## Finding a crystal with a target maximum zone-centre phonon frequency without LO shift among crystals of space group R3m

Among 11 crystals of space group R3m, I look for a maximum zone-centre phonon frequency without LO shift of 327.15 cm⁻¹ within 30.00 cm⁻¹. Each candidate is calculated in turn with LDA in VASP 6.6.1. The table gives the bulk modulus of every candidate, as obtained in earlier calculations.

| candidate | bulk modulus (GPa) |
|---|---|
| AlBSbN | 120.7 |
| AlB3As2P2 | 129.3 |
| GeSe | 55.2 |
| GeTe | 48.1 |
| HgZnTe2 | 49.5 |
| Zn3CdSe3S | 70.5 |
| Zn3Cd2Se2S3 | 71.7 |
| ZrHfNi2Sn2 | 147.3 |
| Cd2Sn2Se3S | 70.0 |
| GeS | 59.0 |
| MgCdSeS | 59.3 |

Earlier results for crystals of space group R3m show that those with a higher bulk modulus mostly have a higher maximum zone-centre phonon frequency without LO shift. I use this trend to guide the choice of the next candidate.

The first candidate is Zn3CdSe3S, for which I obtain 292.20 cm⁻¹. With the result below the target, I move to Zn3Cd2Se2S3, whose bulk modulus of 71.7 GPa is higher. The calculation gives 342.52 cm⁻¹. Zn3Cd2Se2S3 meets the target with 342.52 cm⁻¹, reached after two runs.